### Finding the biaxial strain in the (11-20) plane that sets the volume per atom of AlInP2 (P3m1)

For AlInP2 (P3m1), the biaxial strain in the (11-20) plane is varied until the volume per atom lies within 0.060 Å³ of 23.111 Å³. The volume per atom at each setting is calculated with PBEsol in VASP. Runs are available only at -2, -1, 0, +1 and +2 %.

Run 1 at +2 %: 23.413 Å³. The result so far is too high. Since stretching a crystal usually gives it more volume, the next run uses 0 %, which gives 22.807 Å³. A linear estimate from the last two runs puts the target near +1.0 %. The closest setting available is +1 %, and it yields 23.102 Å³. The result matches the target of 23.111 Å³ within the tolerance, so the search stops after three runs.